The question here is at which biaxial strain in the (001) plane the in-plane stress of RuGe2 (Cmce) reaches -3.5 GPa, within 0.3 GPa. We answer it with calculations using PET-MAD-S 1.6 in UPET. Results can be looked up for the settings -2, -1, +1 and +2 %, but not for any intermediate setting.

A first calculation at -1 % yields -1.6 GPa.

At this point the result is too high. It is known that more stretching needs more tensile stress. The search therefore continues with -2 %, and the value becomes -3.3 GPa.

The result lies within the tolerance, and no further runs are needed.